Goal: a maximum gap near the Fermi level of 1.35 eV, within 0.09 eV. Candidates: 11 point defects in crystals that contain oxygen. Method: PBEsol in GPAW 26.7.0, one candidate per run.

From earlier calculations, the change in volume per atom of each candidate is known:

| candidate | crystal structure | defect | change in volume (%) |
|---|---|---|---|
| SnSiO4 | Cmmm | 6.25% F, +1% biaxial strain in the (001) plane | 4.2 |
| ZnAl2O4 | spinel | 25% Si | 1.9 |
| SiGeN2O | Cc | Br-doped, cell of 30 atoms | 3.3 |
| SiGeO4 | P2_1 | N-doped, cell of 24 atoms | 0.3 |
| ScTa2AlO8 | Imm2 | W-doped, cell of 36 atoms | −0.4 |
| SiGe3O8 | C2 | 6.25% Cl | 11.7 |
| Ge3SnO8 | Cmmm | F-doped, cell of 24 atoms | 3.4 |
| MgZn5O6 | P3m1 | F-doped, cell of 36 atoms | 1.7 |
| La2O3 | P-3m1 | Ce-doped, cell of 30 atoms | −0.5 |
| Al3NO3 | R-3m | C-doped, cell of 28 atoms | 1.4 |
| GeSnO4 | Cmmm | Bi-doped, cell of 24 atoms | 6.6 |

Earlier results for point defects in crystals that contain oxygen show that a larger change in volume per atom mostly goes with a smaller maximum gap near the Fermi level. This guides the choice.

We start with Br-doped SiGeN2O. The result is 2.40 eV.

Too high. We move to a larger change in volume per atom and pick Bi-doped GeSnO4, whose change in volume per atom is 6.6 %. This gives 0.50 eV.

A straight line through the last two results puts the target at a change in volume per atom of about 5.1 %. Of the remaining candidates, SnSiO4 with 6.25% F comes nearest (4.2 %). It gives 1.29 eV.

This is the crystal we wanted. It took three runs.